For AlCu3 (Fm-3m), we search for the strain along [111] under uniaxial stress that brings the volume per atom to 12.04 Å³, within 0.01 Å³. Each run uses PBEsol in SIESTA. Only the settings -0.5, 0, +0.5 and +1 % are available for a run, and the search stays within them.

The search begins at +0.5 %, which gives 12.12 Å³.

At this point the value is too high. The next run uses -0.5 %, because stretching a crystal usually gives it more volume, and it gives 12.04 Å³.

This meets the target of 12.04 Å³ within the tolerance, after two runs in total.